At what biaxial strain in the (110) plane does the maximum zone-centre phonon frequency without LO shift of LiCdPO4 (I-4) come to 963 cm⁻¹, within a tolerance of 1 cm⁻¹? Calculations with PBE in VASP are used to find out. Calculations for this entry are available only at -1.6, -0.8, 0, +0.8 and +1.6 %.

The first run, at 0 %, gives 966 cm⁻¹. The value is too high so far, and with a single data point the direction is not yet known. The second run, at +0.8 %, comes out at 963 cm⁻¹. The result lies within the allowed deviation from the target, so the search ends after two runs.